The question here is which of 13 crystals of space group C222 has a density of 7.44 g/cm³, within 0.20 g/cm³. The density is calculated with PBE in VASP, one candidate at a time.

For every candidate the mean atomic mass is already available, as shown in the following table.

| candidate | mean atomic mass (u) |
|---|---|
| LiF | 12.97 |
| GaP | 50.35 |
| TmI4 | 135.31 |
| TiTa3Si8 | 67.95 |
| AsSe2 | 77.62 |
| Hf2SiO6 | 53.45 |
| Sn2Bi2O | 134.28 |
| HfWSi3 | 89.32 |
| Ti3MoGe8 | 68.38 |
| HfSi2O6 | 36.74 |
| Cr2MoSi6 | 40.94 |
| MoSi7 | 36.57 |
| Ta2H | 120.97 |

Among crystals of space group C222, a higher mean atomic mass has mostly gone with a higher density in earlier results. That helped decide which candidate to try.

The first candidate was HfSi2O6, with a density of 3.55 g/cm³. Since the result is below the target, I moved to a higher mean atomic mass and took HfWSi3 (89.32 u), which gave 7.55 g/cm³. That matches the target of 7.44 g/cm³ within the tolerance, so this is the crystal I was looking for. It took two runs to find it.